Among 15 crystals that contain barium, the aim is a shear modulus of 35.47 GPa within 2.00 GPa. Candidates are calculated one after another with MACE-MPA-0 in MACE 0.3.16. Known values of mean nearest-neighbour distance, from earlier calculations, are collected in the table below for all candidates.

<table>
<tr><th>candidate</th><th>structure</th><th>mean nearest-neighbour distance (Å)</th></tr>
<tr><td>BaSrNbO4</td><td>I4mm</td><td>2.217</td></tr>
<tr><td>Ba2NbFeO6</td><td>P4/mmm</td><td>2.181</td></tr>
<tr><td>Ba2YNbO6</td><td>Fm-3m</td><td>2.249</td></tr>
<tr><td>Ba3GeO4</td><td>Pm-3m</td><td>2.711</td></tr>
<tr><td>BaCaLi2H6</td><td>Fm-3m</td><td>2.088</td></tr>
<tr><td>BaGe5</td><td>P6/mmm</td><td>2.796</td></tr>
<tr><td>BaPdSiGe2</td><td>I4mm</td><td>2.723</td></tr>
<tr><td>Ba2TaSbO6</td><td>P4/mmm</td><td>2.244</td></tr>
<tr><td>Ba2ZrTiSe6</td><td>Fm-3m</td><td>2.762</td></tr>
<tr><td>BaPd2SbP</td><td>P4mm</td><td>2.722</td></tr>
<tr><td>BaSrScNbO6</td><td>P4/nmm</td><td>2.181</td></tr>
<tr><td>BaSc2ZrS4</td><td>C2/m</td><td>2.622</td></tr>
<tr><td>Ba2CaNb3O9</td><td>Cmmm</td><td>2.213</td></tr>
<tr><td>Ba3Te2Se</td><td>P-6m2</td><td>3.462</td></tr>
<tr><td>Ba2ZnHgO4</td><td>P4/mmm</td><td>2.198</td></tr>
</table>

Guiding the choice is a trend seen in earlier results for crystals that contain barium: a larger mean nearest-neighbour distance mostly goes with a lower shear modulus. The first candidate is Ba2NbFeO6, with a shear modulus of 77.56 GPa. This is too high, so a crystal with a larger mean nearest-neighbour distance comes next: BaGe5, whose mean nearest-neighbour distance is 2.796 Å. It gives 20.66 GPa. From a linear estimate through the last two results, the target lies near a mean nearest-neighbour distance of 2.636 Å. The closest remaining candidate is BaSc2ZrS4, at 2.622 Å, which gives 34.45 GPa. That is close enough to 35.47 GPa, so the search stops after three runs.